## Finding the strain along [001] under uniaxial stress that gives La4LuSc3Si4 (C2/m) a chosen uniaxial stress

I want to find the strain along [001] under uniaxial stress at which La4LuSc3Si4 (C2/m) has a uniaxial stress of 0.553 GPa, within 0.100 GPa. For this I use PBEsol in VASP. The runs I have available cover -1, -0.5, +0.5 and +1 % and nothing in between.

My first calculation is at +1 %. It gives 1.132 GPa.

I have a value that is too high. Because more stretching needs more tensile stress, the next setting to try is +0.5 %, and it yields 0.568 GPa. This is near enough to 0.553 GPa, and the search is finished.